We search 12 crystals that contain germanium for one with a volume per atom of 22.77 Å³ to within 0.70 Å³, computing each candidate in turn with GFN1-xTB in tblite 0.8.0.

For all candidates, the mean atomic mass is available beforehand:

| candidate | mean atomic mass (u) |
|---|---|
| SiGeSn (Cm) | 73.14 |
| GeSn (Pmna) | 95.67 |
| Ge2Sn (I4_1/amd) | 87.99 |
| SiGe2 (C2/m) | 57.78 |
| SiGeSn6 (P-4m2) | 101.62 |
| Si2Ge5C (P-42m) | 53.92 |
| Ge2Sn (Imm2) | 87.99 |
| GeSiC2 (P3m1) | 31.18 |
| Si2GeN4 (P2_1/m) | 26.40 |
| Si3GeSnC3 (Pmm2) | 38.95 |
| Si3GeSn2 (I-4m2) | 65.72 |
| GeSnC14 (Imm2) | 22.47 |

Guided by earlier results for crystals that contain germanium, in which the volume per atom is mostly larger where the mean atomic mass is higher, the search proceeds accordingly. For Si2GeN4, the first candidate, the volume per atom comes out as 11.83 Å³. This is too low, so a crystal with a higher mean atomic mass follows: Si3GeSn2, with 65.72 u. It gives 25.74 Å³. A linear estimate from the last two results places the target near a mean atomic mass of 57.32 u. The closest remaining candidate, SiGe2 at 57.78 u, yields 23.53 Å³. Linear estimation gives a mean atomic mass of about 55.05 u for the target. Among the candidates left, Si2Ge5C lies nearest at 53.92 u, and its result is 20.76 Å³. Outcome of the search: no match. The guiding rule and the data so far call for a mean atomic mass between 53.92 u and 57.78 u. No untried candidate lies in this window. Across four runs, the closest value, 23.53 Å³, was obtained for SiGe2.